For YPtSn (half-Heusler), the share of Sn replaced by Ge is sought at which the volume per atom equals 23.04 Å³ within 0.10 Å³. The search uses r2SCAN as implemented in VASP 6.6.1. It should be borne in mind that the workflow permits runs at 0, 25, 50, 75 and 100 % alone.

A first calculation at 25 % returns 23.65 Å³.
That is too high, but which way to go is not yet known from one run. A trial at 0 % gives 24.17 Å³.
On a linear estimate from the two most recent runs, the target lies near 54 %. A run at 50 %, the nearest available setting, gives 23.11 Å³.
The target is reached to within tolerance, and the search ends.